Finding a crystal with a chosen minimum direct gap among crystals that contain gallium

The search covers 10 crystals that contain gallium. Its aim is a minimum direct gap of 2.43 eV, within 0.08 eV. Each step is one calculation with LDA in GPAW. Earlier calculations provide the mean nearest-neighbour distance for all candidates. The table gives them.

```
candidate          mean nearest-neighbour distance (Å)
GaBiSeO6 (P312)                                  1.886
GaBiTeO6 (P312)                                  1.971
Ga4TeSe3 (P3m1)                                  2.455
ScGaAsP (R3m)                                    2.426
GaBiSO6 (P312)                                   1.781
Y3GaN4 (P-4m2)                                   2.146
AlGa2InS6 (R3)                                   2.388
Ga2TeSe (P6_3mc)                                 2.479
GaInSe2 (P6_3mc)                                 2.531
Al2Ga2Se3S (P3m1)                                2.409
```

Among crystals that contain gallium, a larger mean nearest-neighbour distance mostly goes with a smaller minimum direct gap. This rule comes from earlier results. It is used to pick the next candidate. Candidate one is Y3GaN4. The calculated value is 1.73 eV. The result falls short. Next comes GaBiSeO6, with a smaller mean nearest-neighbour distance of 1.886 Å. The calculation gives 1.56 eV. The result for GaBiSeO6 moved away from the target. This runs against the rule of thumb. So the mean nearest-neighbour distance is not all that counts. The search goes on. A result that is too low calls for a smaller mean nearest-neighbour distance. The candidate GaBiSO6 has 1.781 Å. It yields 2.43 eV. This crystal is the one that was looked for.